### Candidate search for a given electron affinity among films that contain oxygen

Target: an electron affinity of 2.7 eV, within 0.1 eV, among 9 films that contain oxygen. Candidates are calculated one at a time with HSE06 in VASP 6.6.1. Structures: relaxed with PBEsol prior to these calculations. Earlier calculations give the following values of band gap for the candidates.

\begin{tabular}{lrrr}
\hline
candidate & crystal structure & film & band gap (eV) \\
\hline
Zr5Ti5S2O18(100) & – & 10 Å, S at the surface & 3.8 \\
GeO2(0001) & P3\_221 & 5.7 Å & 3.5 \\
ZrTiO4(100) & Pmn2\_1 & 3.9 Å & 5.9 \\
AgIO4(100) & I-42m & 7.8 Å & 1.5 \\
Ti2SeO3(001) & – & 9 Å, Se at the surface & 2.7 \\
AlGaCu2O4(11-20) & P-3m1 & 7.3 Å & 2.4 \\
In2O3(0001) & R-3c & 7.2 Å & 3.1 \\
TaVO5(010) & P2\_1/m & 9.3 Å & 2.5 \\
SiO2(10-10) & P3\_121 & 10.0 Å & 5.6 \\
\hline
\end{tabular}

The choice relies on earlier results for films that contain oxygen: where the band gap is larger, the electron affinity is mostly smaller.

The first candidate is Ti2SeO3(001), with an electron affinity of 4.5 eV. Above target. SiO2(10-10), whose band gap is larger at 5.6 eV, gives 3.4 eV. A candidate with a larger band gap should bring the value down. The next one is ZrTiO4(100), whose band gap is 5.9 eV, and it gives 2.8 eV. This is the crystal that was sought. The search ends.